My aim was to find a crystal among 10 crystals that contain selenium with a band gap of 2.42 eV, allowing a deviation of 0.10 eV. Each candidate was calculated separately with r2SCAN+D3(BJ)-ATM in the unnamed plane-wave code. For every candidate the mean atomic mass was known beforehand, as shown in the table.

```json
[
  {"candidate": "SeO3", "structure": "R-3c", "mean atomic mass (u)": 31.7},
  {"candidate": "HfSeS", "structure": "P3m1", "mean atomic mass (u)": 96.5},
  {"candidate": "K3Ta2NbSe9", "structure": "P4/mmm", "mean atomic mass (u)": 85.5},
  {"candidate": "SeC2S2N2", "structure": "Pnma", "mean atomic mass (u)": 27.9},
  {"candidate": "MgZnSeS", "structure": "P3m1", "mean atomic mass (u)": 50.2},
  {"candidate": "Sn4Se5S3", "structure": "Cm", "mean atomic mass (u)": 80.5},
  {"candidate": "La4Se3S", "structure": "Pm-3m", "mean atomic mass (u)": 103.1},
  {"candidate": "GaCuSeS", "structure": "Cc", "mean atomic mass (u)": 61.1},
  {"candidate": "PtTeSe", "structure": "P3m1", "mean atomic mass (u)": 133.9},
  {"candidate": "MgZn3Se4", "structure": "Cm", "mean atomic mass (u)": 67.0}
]
```

Earlier results for crystals that contain selenium show that those with a higher mean atomic mass mostly have a smaller band gap. I used this to guide my choice. The first candidate I calculated was GaCuSeS, and its band gap came out as 0.96 eV. Because the result was too low, I looked for a lower mean atomic mass and chose SeC2S2N2 at 27.9 u. I got 2.38 eV. This crystal matches the target of 2.42 eV within the tolerance, which ended my search.